For MgS (rock salt), we look for the biaxial strain in the (111) plane that brings the birefringence to -0.0042, allowing a deviation of 0.0006, and we do so by running PBEsol calculations in VASP 6.6.1. Here the choice is limited: a run can be performed at 0, +0.75, +1.5 and +2.25 %, and at no other setting.

At 0 %, the first calculation gives a value of 0.0000. The first run was made at one end of the range of settings, and its value came out too high. Only settings on one side of it are left to try, so we turn next to +0.75 %, which gives -0.0043. That falls within the tolerance, so no further runs are needed, and the search is complete after two runs. To reach exactly -0.0042, interpolation between the runs indicates a setting of about +0.733 %.